We search 11 crystals that contain tungsten for a formation energy of −2.51 eV/atom within 0.10 eV/atom. The formation energy of each candidate is calculated separately with r2SCAN in VASP.

We list the mean nearest-neighbour distance of the candidates in the table below. The values are taken from earlier calculations.

| candidate | mean nearest-neighbour distance (Å) |
|---|---|
| TaWMo4 (Cmme) | 2.7244 |
| TaWO4 (Cmmm) | 1.9927 |
| TaWSi (Ima2) | 2.5561 |
| Hf2WMoO10 (Cm) | 1.8834 |
| Cu5IrWMo (Amm2) | 2.5422 |
| V2WMoSi8 (Cmm2) | 2.5546 |
| WMo2N3 (Cmc2_1) | 2.1657 |
| Mg6WSO12 (R-3) | 1.8575 |
| Hf3WO8 (Immm) | 2.0415 |
| Hf2WMoN4 (C2/m) | 2.2172 |
| CoNi2W2Si4 (P3m1) | 2.3360 |

For crystals that contain tungsten, earlier results link the mean nearest-neighbour distance to the formation energy. Those with a larger mean nearest-neighbour distance mostly have a higher formation energy. The search makes use of this trend.

1. Starting with TaWMo4, the result is −0.05 eV/atom.
2. The result is above the target. A smaller mean nearest-neighbour distance is chosen next: Hf2WMoN4, with 2.2172 Å, which gives −0.96 eV/atom.
3. Too high a result calls for a smaller mean nearest-neighbour distance. The candidate Mg6WSO12, at 1.8575 Å, gives −2.51 eV/atom.

This value is within the tolerance. The search ends with this crystal, after three runs.